We determine at what pressure the density of NaYGe2O6 (P4/mmm) comes to 5.46 g/cm³ within a tolerance of 0.02 g/cm³. The calculations are carried out with PET-OMat-S in UPET. Runs are available at 0, 4, 8 and 16 GPa and at no other setting.

A first calculation at 16 GPa gives a value of 5.90 g/cm³. As the current result is too high and pressure raises the density, the search continues on the side this indicates, with 4 GPa. That run gives 5.59 g/cm³. Drawing a straight line through the two most recent results, we estimate that the target is reached near −1.0 GPa. We therefore run at 0 GPa, the closest available setting, and obtain 5.46 g/cm³. With this value inside the tolerance, the search is complete after three runs.

Below, the runs are listed one by one in the order in which they were made.

```
pressure (GPa)  density (g/cm³)
16                         5.90
4                          5.59
0                          5.46
```